Among 14 crystals of space group P6_3mc that contain oxygen, we are looking for a density of 3.7 g/cm³, within 0.2 g/cm³, calculating one candidate after another with PBEsol in the unnamed code.

The mean atomic mass is already known for every candidate and is listed below.

\begin{tabular}{lr}
\hline
candidate & mean atomic mass (u) \\
\hline
K6MnO4 & 32.14 \\
CaHgSO & 72.18 \\
CaInAsO & 61.45 \\
CdHBrO & 52.33 \\
CaAlAsO & 39.50 \\
YInCO & 57.93 \\
ZrTiO4 & 33.85 \\
TiGeO4 & 30.75 \\
YGaCO & 46.66 \\
Ti3VO8 & 26.88 \\
GeSnO4 & 42.56 \\
CaGaAsO & 50.18 \\
Na6MnO4 & 23.35 \\
YAlCO & 35.97 \\
\hline
\end{tabular}

For crystals of space group P6_3mc that contain oxygen, past results suggest that a higher density usually comes with a higher mean atomic mass. We pick candidates with that in mind. The first candidate is YInCO, and it gives 6.3 g/cm³. The result is above the target, so the next pick has a lower mean atomic mass. That is K6MnO4, with 32.14 u, and it gives 2.9 g/cm³. Going by a linear estimate from the last two results, the target lies at a mean atomic mass of about 38.21 u. The best match left is CaAlAsO at 39.50 u, giving 3.6 g/cm³. This is the one we were looking for, found after three runs.